## Searching films that contain barium for a wanted ionisation energy

Among 8 films that contain barium, the task is to find one with an ionisation energy of 4.2 eV, within 0.1 eV. Candidates were run with PBE in ABINIT 10.8.3, one by one. Previous calculations already provide the band gap for all candidates. They are collected in the table.

| candidate | crystal structure | film | band gap (eV) |
|---|---|---|---|
| BaSnF6(11-20) | R-3 | 11.4 Å | 5.016 |
| Ba2Te3(110) | I4_1md | 4.7 Å | 1.221 |
| BaS(001) | rock salt | 9.6 Å | 2.167 |
| BaCeO2F2(11-20) | R3m | 4.1 Å | 2.130 |
| Ba2Sn(010) | Pnma | 11.4 Å | 0.192 |
| BaSrO2(110) | P4/mmm | 5.4 Å | 1.624 |
| BaTe(110) | rock salt | 12.5 Å | 1.228 |
| BaHCl(100) | P4/nmm | 8.8 Å | 3.684 |

For films that contain barium, previous calculations suggest a simple rule: where the band gap is larger, the ionisation energy is mostly higher. The next candidate is picked accordingly.

First in line is BaSrO2(110). Its ionisation energy is 2.9 eV. Since the value is too low, the next candidate should have a larger band gap. That is BaS(001), at 2.167 eV, and it yields 4.2 eV. The search is finished: this is the crystal that was sought, found after two runs.